# Search over biaxial strain in the (001) plane for a wanted band gap of Zn2SeS (P-4m2)

Here the biaxial strain in the (001) plane is varied until the calculated band gap of Zn2SeS (P-4m2) lies within 0.007 eV of 1.556 eV. All runs use PBEsol in SIESTA 5.4.2. Calculations are limited to a fixed set of settings, namely 0, +0.75, +1.5 and +2.25 %.

The initial run is made at +0.75 % and returns 1.679 eV. The value lies above the target. Since one run alone does not reveal the direction, a second run is made at +2.25 %, which gives 1.552 eV. The value is close enough to the target, and the workflow ends the search at this point.